For GaAlP2 (P3m1), we look for the strain along [0001] under uniaxial stress giving a uniaxial stress of -2.5 GPa, accepting results within 0.3 GPa. The calculations use PBE in Quantum ESPRESSO 7.5. Only the settings -1.6, -0.8, +0.8 and +1.6 % are available for runs in this workflow.

The search begins with a run at -0.8 %. The result is -1.4 GPa. At this point the result is too high. It is known that more stretching needs more tensile stress, so the search moves to -1.6 %, obtaining -2.7 GPa. This lies within the tolerance, so the search ends. Interpolated between runs, the exact value of -2.5 GPa corresponds to about -1.477 %.